# Picking out a crystal of wanted transverse speed of sound from crystals of space group P-6m2

Target: a transverse speed of sound of 3.396 km/s, within 0.060 km/s, from a pool of 8 crystals of space group P-6m2. Each run covers one candidate, using PET-MAD-S 1.6 in UPET 0.3.1.

Below, each candidate is listed with its mean nearest-neighbour distance from earlier calculations.

| candidate | mean nearest-neighbour distance (Å) |
|---|---|
| HfVN2 | 2.14 |
| TaNbB2 | 2.22 |
| Zr3HfN4 | 2.27 |
| Rh9Mo | 2.68 |
| BaAlSi | 2.85 |
| WMoB4 | 1.94 |
| KSr2AsBr2 | 3.21 |
| ZrMo3N4 | 2.20 |

For crystals of space group P-6m2, earlier results mostly pair a larger mean nearest-neighbour distance with a lower transverse speed of sound. Candidates are picked with this in mind. We start with KSr2AsBr2, which gives 1.988 km/s. Below target, so we choose a smaller mean nearest-neighbour distance. Rh9Mo (2.68 Å) gives 2.965 km/s. Too low. Moving to a smaller mean nearest-neighbour distance, we try TaNbB2 (2.22 Å) and get 3.401 km/s. The search is therefore over: this crystal meets 3.396 km/s.